Finding a crystal with a chosen change in volume per atom among point defects in crystals that contain molybdenum

Among 15 point defects in crystals that contain molybdenum, one with a change in volume per atom of −0.99 % is wanted, to within 0.10 %. The change in volume per atom is obtained for each candidate in turn with r2SCAN+D3(BJ), using VASP. For each candidate, the distance to the site's neighbours is already known from previous calculations and is tabulated below.

| candidate | crystal structure | defect | mean distance to neighbours (Å) |
|---|---|---|---|
| MoTeSe | P-6m2 | Bi-doped, cell of 24 atoms | 2.87 |
| WMoS4 | Pmma | P-doped, cell of 24 atoms | 2.41 |
| Ta2Mo2Se7S | P3m1 | 14.3% As | 2.50 |
| WMoTeS3 | P3m1 | In-doped, cell of 24 atoms | 2.57 |
| MoTeS | P6_3mc | N-doped, cell of 24 atoms | 1.99 |
| W2Mo2Te3S5 | P3m1 | Bi-doped, cell of 36 atoms | 2.91 |
| VMoTe3Se | P3m1 | Sb-doped, cell of 24 atoms | 2.74 |
| NbMoSe4 | P-6m2 | W-doped, cell of 24 atoms | 2.54 |
| Mo2TeS3 | P3m1 | Nb-doped, cell of 24 atoms | 2.46 |
| WMo3Se8 | P-6m2 | Sn-doped, cell of 36 atoms | 2.70 |
| Mo4Se5S3 | Cm | W-doped, cell of 24 atoms | 2.50 |
| W2Mo2SeS7 | P3m1 | 4.76% P | 2.40 |
| MoS2 | P6_3/mmc | V-doped, cell of 24 atoms | 2.35 |
| Mo4TeSe5S2 | P3m1 | N-doped, cell of 36 atoms | 2.01 |
| NbMoSe2S2 | P-6m2 | P-doped, cell of 24 atoms | 2.45 |

In earlier results for point defects in crystals that contain molybdenum, a larger change in volume per atom was mostly found where the distance to the site's neighbours was larger. This relation, limited to point defects in crystals that contain molybdenum, is used to select candidates. Beginning with Bi-doped W2Mo2Te3S5, the result is 0.08 %. The value is too high. A crystal with a smaller distance to the site's neighbours is taken next, Sn-doped WMo3Se8 (2.70 Å), and gives 2.25 %. The value for Sn-doped WMo3Se8 departs from the target, contrary to expectation from its distance to the site's neighbours. Other factors play a part, and the search proceeds. Since the result exceeds the target, N-doped MoTeS is chosen next for its smaller distance to the site's neighbours of 1.99 Å. Its value is −0.96 %. The search therefore ends here, after three runs, with this crystal as the answer.